**Locating the biaxial strain in the (0001) plane at which MgZn3O4 (P3m1) reached the desired in-plane stress**

We sought the biaxial strain in the (0001) plane at which MgZn3O4 (P3m1) had an in-plane stress of 2.31 GPa, within 0.50 GPa, and answered the question with PBE in the unnamed code. Calculations could be performed at -2.4, -1.2, +1.2 and +2.4 %, and at these settings alone.

Starting at +2.4 %, the calculation gave 4.58 GPa.
The value obtained so far was too high. Since more stretching needs more tensile stress, the next run used -1.2 %, which gave -2.57 GPa.
A straight line through the last two runs reached the target at about +1.3 %. The nearest available setting was +1.2 %, which gave 2.40 GPa.
With this value inside the tolerance, the search was complete after three runs.